**Crystals that contain carbon: selection by minimum direct gap**

Objective: a minimum direct gap of 1.729 eV ± 0.100 eV among 9 crystals that contain carbon. Method: PBE+D3(BJ) in Quantum ESPRESSO 7.5, one candidate per run. The crystal structures were relaxed with PBEsol beforehand.

The table below gives the mean atomic mass of every candidate, known in advance.

| candidate | mean atomic mass (u) |
|---|---|
| SnC (P6_3mc) | 65.4 |
| LaCuC2O6 (R-3) | 32.2 |
| SnC (R3m) | 65.4 |
| Si3C5 (P-43m) | 18.0 |
| Ge3C5 (P-43m) | 34.7 |
| SiC (zinc blende) | 20.0 |
| SnC (wurtzite) | 65.4 |
| SiC (P6_3mc) | 20.0 |
| CuAsC2O6 (R-3) | 25.8 |

Among crystals that contain carbon, a higher mean atomic mass has mostly gone with a smaller minimum direct gap in earlier results, and the search uses this to choose the next candidate.

First candidate: SiC (zinc blende). Calculated minimum direct gap: 4.556 eV.

Above target. The next candidate, SnC (P6_3mc), has a higher mean atomic mass of 65.4 u and returns 0.949 eV.

Since the result is below target, Ge3C5 is chosen for its lower mean atomic mass of 34.7 u. It gives 1.698 eV.

The search ends here with this crystal. Total: three runs.